**Selecting among crystals that contain gold by longitudinal speed of sound**

This section identifies which of 13 crystals that contain gold reaches a longitudinal speed of sound of 3.9 km/s to within 0.1 km/s. Each candidate is calculated in turn with LDA in GPAW 26.7.0. For each candidate, the mean atomic mass is available in advance, as listed below.

```
candidate      structure  mean atomic mass (u)
Ba2AgAuBi2         P-6m2                 166.2
ZrAlAu      half-Heusler                 105.1
LiAu3         Cu3Au type                 149.5
Nb7Au              Im-3m                 105.9
TiAlAu      half-Heusler                  90.6
Ag3Au         Cu3Au type                 130.1
AlGaAu      half-Heusler                  97.9
ZnGaAu      half-Heusler                 110.7
Mg4AuRh3           Im-3m                  75.4
CuAu3         Cu3Au type                 163.6
CdAu3         Cu3Au type                 175.8
AgAuS               Cmcm                 112.3
NaAuSe          P6_3/mmc                  99.6
```

Earlier results for crystals that contain gold link a higher mean atomic mass to a lower longitudinal speed of sound in most cases, and the candidates are chosen accordingly.

We start with Nb7Au, which gives 5.4 km/s. To lower the result, we select CuAu3, with a higher mean atomic mass of 163.6 u. Its value is 3.7 km/s. A straight line through the two most recent results meets the target at a mean atomic mass near 156.8 u. The nearest remaining candidate, LiAu3 with 149.5 u, gives 3.5 km/s. Contrary to the rule of thumb, LiAu3 moved the result away from the target. The mean atomic mass thus does not determine the outcome alone, and the search goes on. Being below the target, the result calls for a lower mean atomic mass. The next candidate, Ag3Au at 130.1 u, gives 3.9 km/s. This crystal meets the target, and no further candidates are examined.